### Finding the right share of Nb replaced by W for the density of Nb (bcc)

To find the share of Nb replaced by W at which Nb (bcc) has a density of 10.378 g/cm³ (within 0.500 g/cm³), I did a series of PBEsol runs with Quantum ESPRESSO. We can run at 0, 25, 50, 75 and 100 %, but not at anything in between or beyond those.

At 50 %, the starting point, the result was 13.970 g/cm³. Too high, then, though from one point there's no telling which way to go. I therefore did a second run at 100 %, which came out at 19.481 g/cm³. Going by a straight line through the two most recent runs, the target should lie near 17 %. I used the nearest available setting, 25 %, which gave 11.374 g/cm³. Still short of the target, though heading the right way, so I pushed on to 0 % and got 8.823 g/cm³. None of the available settings gets within the tolerance. The target of 10.378 g/cm³ sits between the results for 0 % and 25 %, adjacent settings, and the better of them is 25 % with 11.374 g/cm³. A linear interpolation suggests the target would be reached at about 15 %.